**Finding the right strain along the line at right angles to a shortest lattice vector under uniaxial stress for a chosen band gap in MoSe2 (single layer)**

We look for the strain along the line at right angles to a shortest lattice vector under uniaxial stress that gives MoSe2 (single layer) a band gap of 1.46 eV, within 0.01 eV. Each run is an rSCAN calculation in GPAW. Before these calculations, the structures had been relaxed with PBE. Runs were possible at a fixed set of settings only. These were -1.2, 0, +1.2 and +2.4 %.

A first calculation at -1.2 % gives 1.55 eV. The search began at an extreme setting. The result came out too high. Only settings on one side can bring it down, so +1.2 % is next. The new value is 1.46 eV. This is close enough to the target of 1.46 eV. The search stops after two runs.